Calculations with PBEsol in VASP 6.6.1 are used to find the share of Ge replaced by Si that brings the density of Ge (diamond) to 4.319 g/cm³, within 0.100 g/cm³. Calculations can be done at 0, 37.5, 50, 87.5 and 100 % and at no other setting.

The first run, at 100 %, gives 2.323 g/cm³. A value that is too low at the outermost setting leaves a single direction open. The search therefore continues with 87.5 % and obtains 2.746 g/cm³. The last two runs, joined by a straight line, point to about 41 %. At 37.5 %, the nearest setting available, the result is 4.298 g/cm³. With this value the target of 4.319 g/cm³ is met, and no further run is needed.